## Finding the thickness of a film with (110) faces that gives AlCo (CsCl type) a chosen density of states near the Fermi level

For AlCo (CsCl type), the question is at which thickness of a film with (110) faces the density of states near the Fermi level reaches 1.371 states/eV per atom, within 0.040 states/eV per atom. Calculations with PBE in GPAW 26.7.0 with local orbitals answer it one run at a time. It helps to keep in mind that the calculations cover just 4, 8.1, 12.1 and 16.1 Å, and nothing beyond these settings.

A first calculation at 12.1 Å yields 0.545 states/eV per atom.

Since the result lies below the target and one run says nothing about the trend, a second run follows at 4 Å. The result is 1.351 states/eV per atom. The target of 1.371 states/eV per atom has now been reached closely enough, and the search finishes after two runs.